Which of 13 crystals that contain aluminium has an electron mean free path at 300 K of 11.0 nm, within 0.7 nm? To answer this, the electron mean free path at 300 K was calculated one candidate at a time using r2SCAN in the unnamed code.

The following table summarises the Drude plasma energy of each candidate as known from earlier calculations.

| candidate | structure | Drude plasma energy (eV) |
|---|---|---|
| TiAlCuW | F-43m | 2.22 |
| AlRu2Si | P4/mmm | 6.67 |
| Al3CoNi2 | P-3m1 | 5.67 |
| AlRh | CsCl type | 4.98 |
| Al5W | R32 | 4.39 |
| Li2TiAl | Heusler | 3.51 |
| Al2CoRu | P4/mmm | 5.45 |
| YAl2 | cubic Laves | 3.70 |
| AlNi2Cu | P4/mmm | 4.06 |
| AlWMoC | P3m1 | 4.23 |
| Al5Ni | C2/m | 7.53 |
| AlGaNi2 | Heusler | 7.35 |
| TaAlC2 | R-3m | 4.60 |

For crystals that contain aluminium, earlier results indicate that a higher Drude plasma energy usually goes together with a longer electron mean free path at 300 K. This helped in deciding which candidate to try.

The first candidate is AlRh, whose electron mean free path at 300 K comes out as 59.8 nm.

Since the result is too high, I chose a crystal with a lower Drude plasma energy next, namely TiAlCuW (2.22 eV), and it gives 3.7 nm.

The result is too low, which points to a higher Drude plasma energy. The next candidate is therefore Li2TiAl, with a Drude plasma energy of 3.51 eV, and it gives 3.1 nm.

Against the rule of thumb, Li2TiAl moved the result further from the target, which shows that the Drude plasma energy alone does not decide the outcome, and the search goes on. Because the last result is too low, Al5W was taken next, as its Drude plasma energy of 4.39 eV is higher, and the calculation gives 10.9 nm.

This meets the target of 11.0 nm within the tolerance, so the search ends with this crystal after four runs.